**Log: mean nearest-neighbour distance of Ba2ZrTiO6 (Pmm2) as a function of strain along [100] under uniaxial stress**

Target for Ba2ZrTiO6 (Pmm2): a mean nearest-neighbour distance of 2.1361 Å, within 0.0005 Å. I change the strain along [100] under uniaxial stress and calculate each setting with PBEsol in VASP. Runs are possible at -1.6, -0.8, 0, +0.8 and +1.6 % and at no other setting.

At 0 % the result is 2.1392 Å. The current value is too high, and stretching a crystal usually moves its atoms apart. That points me to -1.6 %, which came out at 2.1318 Å. A straight line through the last two runs reaches the target at about -0.67 %. The nearest setting available is -0.8 %, which gives 2.1358 Å. This is within tolerance, so the search ends after three runs.